Screening crystals that contain iron for a particular mean nearest-neighbour distance

Calculations with PBE in VASP are used to identify which of 11 crystals that contain iron reaches a mean nearest-neighbour distance of 2.003 Å, within 0.020 Å. The candidates are treated one at a time.

For each candidate, the mean atomic mass is available in advance, as shown here.

| candidate | structure | mean atomic mass (u) |
|---|---|---|
| FeMo6Se8 | R-3 | 84 |
| LiScFe2O4 | P4/mmm | 28 |
| Fe5CoNi4 | C2/m | 57 |
| Sc4Fe3CoRh4 | P2/m | 68 |
| Fe3Ge | Cu3Au type | 60 |
| YZrFe2Co2 | Imm2 | 68 |
| BaFe2P2O8 | P-1 | 34 |
| FeCu5Sn6 | R-3 | 90 |
| V6FeAu | Pm-3 | 70 |
| FeNiGe2 | Pmc2_1 | 65 |
| NdFeSi | P4/nmm | 76 |

Previous results for crystals that contain iron reveal that the mean atomic mass and the mean nearest-neighbour distance tend to rise together, those with a higher mean atomic mass mostly having a larger mean nearest-neighbour distance. This helps to narrow the search.

1. The first candidate is FeCu5Sn6, whose mean nearest-neighbour distance comes out as 2.599 Å.
2. With the value above the target, Fe5CoNi4 is chosen for its lower mean atomic mass of 57 u. Its result is 2.500 Å.
3. Since the value is too high, the next candidate should have a lower mean atomic mass. LiScFe2O4, with 28 u, gives 2.004 Å.

This crystal fulfils the requirement, and no further candidates need to be examined.